One at a time, candidates from 11 crystals of space group Pmm2 are calculated with r2SCAN in VASP 6.6.1 until one shows a bulk modulus of 47.07 GPa, within 1.00 GPa. For each candidate the volume per atom is already known from earlier work of this kind and appears in the table that follows.

```
candidate      volume per atom (Å³)
Al4SbAs3                     24.404
GaInAsP                      24.171
Hg4TeSe3                     31.080
AlGaIn2Sb2As2                28.705
SiGe                         21.405
LuZrHf2                      23.811
In4As3P                      27.757
MgCdSeS                      25.666
Mg3AsP                       22.758
Al4As3P                      22.242
Ga4As3P                      22.103
```

Previous results for crystals of space group Pmm2 show volume per atom and bulk modulus mostly moving in opposite directions, those with a larger volume per atom having a lower bulk modulus. This guides the selection.

The calculation for the first candidate, AlGaIn2Sb2As2, yields 55.93 GPa.

To bring the value down, a crystal with a larger volume per atom is needed. Hg4TeSe3, with 31.080 Å³, gives 47.01 GPa.

With this result the search is complete after two runs, and this crystal is the one sought.